The question here is at which strain along [010] under uniaxial stress the mean nearest-neighbour distance of TaSbO5 (Pm) reaches 1.9516 Å, within 0.0010 Å. It is answered with PBE calculations in VASP 6.6.1. For this question the available runs cover 0, +1.2, +2.4 and +3.6 % only.

The first run, at 0 %, gives 1.9375 Å. The value so far is too low, and since stretching a crystal usually moves its atoms apart, the next setting to try is +2.4 %, which gives 1.9585 Å. Taking a straight line through the previous two runs, the target falls at about +1.6 %, and the closest setting that can be used, +1.2 %, produces 1.9515 Å. With this the result falls inside the tolerance, so no further runs are needed.